The task is to tune the strain along [1-100] under uniaxial stress for Al3NiPt (P3m1) until its density is 7.385 g/cm³, give or take 0.005 g/cm³. Each run is a MACE-MPA-0 calculation in MACE. The available settings are -1.6, -0.8, 0, +0.8 and +1.6 %. No other values can be run.

At 0 %, the first run gives 7.357 g/cm³. We try -0.8 % next, because the value is too low and stretching a crystal usually lowers its density. The run gives 7.384 g/cm³. This is within the tolerance. The search ends after two runs.